## Selecting one of the crystals that contain zirconium by density

The aim was to find, among 12 crystals that contain zirconium, one whose density is 6.08 g/cm³ to within 0.10 g/cm³. I used SevenNet-l3i5+D3(BJ) in SevenNet and calculated one candidate at a time. The mean atomic mass of each candidate is already known and is listed below.

\begin{tabular}{lrr}
\hline
candidate & structure & mean atomic mass (u) \\
\hline
ZrTiNb2O8 & P-42m & 37.74 \\
SrZrO3 & R3m & 45.37 \\
ZrHfO4 & I4\_1/a & 55.62 \\
PbZrO3 & P4mm & 69.28 \\
ZrHfO4 & P2/c & 55.62 \\
ZrGeO4 & Cmmm & 37.98 \\
ZrTiPb2O6 & R3m & 64.95 \\
Zr4HfO10 & I4/mmm & 46.89 \\
Ba2ZrTiO6 & P4/mmm & 50.97 \\
BaSrZrSnO6 & F-43m & 53.09 \\
Sr2ZrTiO6 & Pmm2 & 41.03 \\
BaCaZr2O6 & P4/mmm & 45.59 \\
\hline
\end{tabular}

For crystals that contain zirconium, earlier results indicate that a higher mean atomic mass mostly goes with a higher density, and I chose the candidates with this in mind. I started with Sr2ZrTiO6, which gives 5.05 g/cm³. The result lies below the target, so the next candidate was Ba2ZrTiO6, with a higher mean atomic mass of 50.97 u. Its result is 6.05 g/cm³. This crystal meets the target of 6.08 g/cm³, and I ended the search here.